### Finding a target mean nearest-neighbour distance among crystals that contain silicon

Among 11 crystals that contain silicon, I searched for one with a mean nearest-neighbour distance within 0.030 Å of 2.166 Å, calculating the candidates one at a time with PBE in VASP.

The known mean atomic mass of the candidates is as follows.

| candidate | structure | mean atomic mass (u) |
|---|---|---|
| HfTi2Ta2Si5 | R3m | 78 |
| Sc3CuAu2Si3 | Amm2 | 75 |
| TiNbSi4 | F222 | 42 |
| TiCoSi | P-62m | 45 |
| ZrHfSi2Ge2 | C2 | 79 |
| HfSi2GeSe8 | P3m1 | 78 |
| Al8Si3C3 | Cm | 24 |
| Si3Ge4Sn2C | P3m1 | 62 |
| Si3GeO8 | C2/m | 24 |
| YInSiGeO7 | P1 | 38 |
| HfNiSiGe | Pm | 84 |

Among crystals that contain silicon, earlier results show that those with a higher mean atomic mass mostly have a larger mean nearest-neighbour distance. I used this to guide the choice. I started with HfTi2Ta2Si5, which gives 2.570 Å. Too high, so I looked for a lower mean atomic mass and took TiCoSi (45 u). The result is 2.415 Å. The result lies above the target, so the next candidate was Al8Si3C3, with a lower mean atomic mass of 24 u. Its result is 2.153 Å. This crystal meets the target of 2.166 Å, and I ended the search here.